Which of 11 crystals of three elements has a band gap of 6.612 eV, within 0.200 eV? To answer this, we calculated the band gap of the candidates one at a time, with HSE06@PBE in GPAW. All calculations start from structures that had previously been relaxed with PBEsol.

The following table lists the candidates together with their mean atomic mass, known in advance.

\begin{tabular}{lr}
\hline
candidate & mean atomic mass (u) \\
\hline
Mg4Se3S (Cm) & 45.8 \\
Li2WO4 (spinel) & 37.4 \\
SrZnO2 (Pnma) & 46.2 \\
YTaO4 (P2\_1/c) & 55.6 \\
KLi3F4 (Pm-3m) & 17.0 \\
GeSn3Te4 (R3m) & 117.4 \\
Na3SbS3 (R3c) & 41.0 \\
Li2ClF (P4/mmm) & 17.1 \\
SrCaF4 (R-3m) & 33.9 \\
Ga5In3P8 (Pm) & 58.8 \\
ZrSnO4 (Cmmm) & 45.7 \\
\hline
\end{tabular}

Earlier results for crystals of three elements show that those with a higher mean atomic mass mostly have a smaller band gap, and this was used to guide the choice of candidates. The first candidate was KLi3F4, whose band gap came out as 8.094 eV. The result was too high. We therefore chose a candidate with a higher mean atomic mass, SrCaF4 with 33.9 u, and obtained 9.146 eV. With SrCaF4, the result moved away from the target instead of toward it, a reminder that the mean atomic mass does not decide everything. The search continued. Since the value lay above the target, the next candidate was YTaO4, which has a higher mean atomic mass of 55.6 u, and its calculation returned 4.646 eV. A linear estimate from the latest two points places the target at a mean atomic mass of about 46.1 u, and SrZnO2, whose mean atomic mass of 46.2 u is closest among those left, gave 3.969 eV. The calculation for SrZnO2 did not follow the rule of thumb and led away from the target, so the mean atomic mass cannot be the whole story. We pressed on with the remaining candidates. Since the value lay below the target, the next candidate was Li2WO4, which has a lower mean atomic mass of 37.4 u, and its calculation returned 6.544 eV. This is the crystal that was sought, so the search ended here after five runs.